For Zn2Cd2HgS5 (Cm), the share of S replaced by Se is varied until the density reaches 5.219 g/cm³ within 0.040 g/cm³, with each run calculated by Stillinger-Weber in LAMMPS. The choice is limited to 0, 20, 60 and 80 %, because runs were possible only at these settings.

A first run at 20 % results in 5.404 g/cm³. Because the value is too high and one run gives no direction, a second calculation is done at 60 %. The result is 5.802 g/cm³. A straight line through the last two runs reaches the target at about 1 %. The nearest available setting is 0 %, which gives 5.226 g/cm³. This meets the target within the tolerance, which ended the search.